For MgCdSeS (P3m1), we look for the pressure that gives a band gap of 1.90 eV within 0.01 eV. Each run is a calculation with PBEsol in FLEUR MaX-R8.1. Runs are available at 0, 1.5, 3 and 6 GPa and at no other settings.

The first run, at 3 GPa, gives 1.77 eV. The result falls short of the target. With only one run, the direction is not yet known, so 1.5 GPa is tried next, giving 1.70 eV. From the last two runs, a linear estimate gives about 5.8 GPa. The next run is made at 6 GPa, the setting closest to it, with the result 1.90 eV. This agrees with the target of 1.90 eV within the tolerance, which concludes the search after three runs.